We want the pressure that brings the density of states near the Fermi level of Rh (fcc) to 1.17 states/eV per atom, to within 0.01 states/eV per atom. Calculations with PBEsol in VASP 6.6.1 are used to find it. Calculations are available only at the following settings: 0, 5, 10, 15 and 20 GPa.

The search begins with a run at 0 GPa, which gives 1.26 states/eV per atom. The first run used the setting at one end of the available range, and its result was too high. That leaves only the settings on one side, so the workflow moves on to 10 GPa, which gives 1.20 states/eV per atom.

The linear estimate from the last two runs is about 15.0 GPa, so the next run is at 15 GPa, the nearest available setting. It gives 1.17 states/eV per atom. The result is within the tolerance, which ends the search.